The aim is a crystal among 11 films with (100) faces that contain oxygen whose electron affinity is 5.1 eV, within 0.1 eV. The electron affinity is obtained with HSE06@PBE in GPAW for one candidate after another. Geometries were taken from a prior relaxation with PBEsol. Below is the band gap of each candidate, taken from earlier calculations.

| candidate | crystal structure | film | band gap (eV) |
|---|---|---|---|
| Sr4As2O(100) | I4/mmm | 9.6 Å | 1.023 |
| ZnCdO2(100) | Pmn2_1 | 10.2 Å | 2.159 |
| YTaO4(100) | P2_1 | 10.2 Å | 4.854 |
| Al3InO6(100) | – | 12 Å, In at the surface | 4.765 |
| HfGeO4(100) | Cmmm | 9.8 Å | 2.421 |
| SiGeN2O(100) | P2_1 | 9.6 Å | 4.406 |
| KLaHf2O6(100) | I-42m | 11.4 Å | 5.539 |
| Nb2SeCO2(100) | P2_1 | 16.3 Å | 1.308 |
| Li2GeO3(100) | Cmc2_1 | 14.4 Å | 5.563 |
| YAlO3(100) | Pnma | 10.7 Å | 5.235 |
| CaLi2GeO4(100) | I-42m | 7.7 Å | 5.172 |

The choice among films with (100) faces that contain oxygen is guided by earlier results. Within films with (100) faces that contain oxygen, a larger band gap mostly comes with a smaller electron affinity. The search starts with YAlO3(100), which gives 2.3 eV. With the value too low, the next candidate is ZnCdO2(100), with a smaller band gap (2.159 eV). It yields 5.0 eV. This is the crystal that was looked for, and the search ends.